The question is at which biaxial strain in the (001) plane the volume per atom of AlP (zinc blende) reaches 20.191 Å³, within 0.030 Å³. It is answered by calculations with PBEsol in Quantum ESPRESSO. At settings other than -1.2, 0, +1.2 and +2.4 %, no runs could be done.

The first run, at +1.2 %, gives 20.660 Å³. The current result is too high, and stretching a crystal usually gives it more volume. This fixes the side on which the next setting is chosen. At 0 % the calculation gives 20.430 Å³. A straight line through the last two runs reaches the target at about -1.2 %. The nearest available setting is -1.2 %, which gives 20.186 Å³. This lies within the tolerance, and the search ends after three runs.

All runs of this section are collected in the following table in chronological order.

```
strain (%)  volume per atom (Å³)
1.2                       20.660
0                         20.430
-1.2                      20.186
```